# Search among crystals that contain aluminium for a given bulk modulus

The aim is to find which of 13 crystals that contain aluminium has a bulk modulus of 193.09 GPa, within 6.00 GPa. The bulk modulus is calculated for one candidate at a time with PET-MAD-S 1.6 in UPET. Earlier calculations provide the formation energy of all candidates. They are collected in the table below.

| candidate | formation energy (eV/atom) |
|---|---|
| Al4P3N (R3m) | −0.6985 |
| Li2AlIn (Heusler) | −0.2002 |
| Al2Sn (CdI2 type) | 0.2491 |
| AlIn3SbP3 (Amm2) | −0.3573 |
| AlGa2InS6 (R3) | −0.8109 |
| Al5GaN6 (P31m) | −1.4854 |
| AlIn5SbAs3P2 (Cm) | −0.3616 |
| AlGa4As3N2 (R3m) | −0.3012 |
| Ta2NbAl12W (Pmmm) | −0.3643 |
| Li2AlGaTe4 (I-4) | −0.8191 |
| Mg3Al4 (C2/m) | 0.0428 |
| ScAl2InN4 (P2/m) | −1.1821 |
| Al4Cd2Se3S5 (Cm) | −1.0662 |

The candidates are crystals that contain aluminium. For such crystals that contain aluminium, earlier results link a higher formation energy with a lower bulk modulus in most cases. The choice relies on this link. For the first candidate, Li2AlGaTe4, the bulk modulus comes out as 28.53 GPa. Since the value is below the target, a crystal with a lower formation energy is chosen next. This is Al5GaN6 (−1.4854 eV/atom), which gives 192.75 GPa. This crystal meets the target, which ends the search.